Finding the biaxial strain in the (0001) plane that gives WSeS (P6_3mc) a chosen band gap

Let me now determine at which biaxial strain in the (0001) plane the band gap of WSeS (P6_3mc) equals 1.398 eV to within 0.005 eV. I calculate it with G0W0@LDA, running ABINIT. Before these calculations, the structures had been relaxed with another method, namely r2SCAN+D3(BJ). I can only run the calculation at -1, 0, +1 and +2 %, so I will restrict the search to these settings.

I begin at 0 %, which gives 1.411 eV.

So far the result is too high, but one point alone does not show the direction. At +1 % I obtain 1.398 eV. That is within the tolerance, so I stop here.